The runs below seek the share of Ir replaced by Rh at which AlIr (CsCl type) has a lattice parameter c of 5.2100 Å, within 0.0010 Å. All of them were carried out with PBE in VASP. Calculations in this data set can be run only at 0, 33.3, 66.7 and 100 %, and no intermediate settings are available.

The initial run is made at 33.3 % and gives 5.2199 Å.

This is too high, and a single run does not show which way to move, so a second run is made at 66.7 %, which gives 5.2097 Å. This is within the tolerance of the target, so the search ended here after two runs.